This example asks at which pressure the lattice parameter a of Si7Ge3 (Imm2) equals 3.8648 Å, to within 0.0040 Å. We answer it by calculations in UPET 0.3.1 with PET-MAD-S 1.6. Calculations are available only at the following settings: 0, 2, 4 and 6 GPa.

We start at 0 GPa and obtain 3.8945 Å. The value so far is too high. Since pressure usually shortens the lattice parameters, the next setting should lie on the side this indicates, so we try 4 GPa. It gives 3.8384 Å.

If we draw a straight line through the last two results, it meets the target near 2.1 GPa. We run at 2 GPa, the closest setting available, and obtain 3.8649 Å. The result lies within the tolerance, so no further runs are needed.